GPAW calculations with r2SCAN guide the search. The target is a volume per atom of 24.48 Å³ for CdSnSe2 (P4/mmm), within 0.04 Å³. We vary the strain along [001] under uniaxial stress. Our data set gives results at -2.4, -1.2, 0, +1.2 and +2.4 % only.

We begin with 0 %. This gives 24.87 Å³.

Our current result is too high. Because stretching a crystal usually gives it more volume, we choose −1.2 % next. That run gives 24.68 Å³.

We draw a straight line through the last two results. It hits the target near −2.5 %. We run at −2.4 %, the closest setting, and get 24.49 Å³.

This lies within the tolerance of the target, so the search ends.

Each run from the steps above has one row in the table. The rows follow the order of the runs.

```
strain (%),volume per atom (Å³)
0,24.87
-1.2,24.68
-2.4,24.49
```